Task: find which of 11 crystals of three elements has a formation energy of −2.3962 eV/atom, within 0.0400 eV/atom. Formation energy is calculated one candidate at a time with PBE in GPAW. Earlier calculations provide the following mean nearest-neighbour distances for the candidates.

```
candidate  structure  mean nearest-neighbour distance (Å)
Pb2SbCl         P3m1                               3.0586
Pt4Si3Ge         R3m                               2.5160
Cs5AgS3        P-62m                               3.0923
Ga2Fe9Ge      I4/mmm                               2.4941
ZrNiP          P-62m                               2.4640
Ti4P2C         P-62m                               2.2412
In4Sb3P        P-43m                               2.7189
Ca3ZnO4        P-43m                               2.1337
NbMn2Al      Heusler                               2.5977
SiGe3Sn2      Cmc2_1                               2.5120
ZrV2Si2       I4/mmm                               2.4922
```

Earlier results for crystals of three elements mostly pair a larger mean nearest-neighbour distance with a higher formation energy. The next candidate is chosen on that basis. Starting with In4Sb3P, the calculated formation energy is −0.1305 eV/atom. The result is above target. Next is Ca3ZnO4, with a smaller mean nearest-neighbour distance of 2.1337 Å, giving −2.3776 eV/atom. The result lies within the tolerance, so the search stops at this crystal.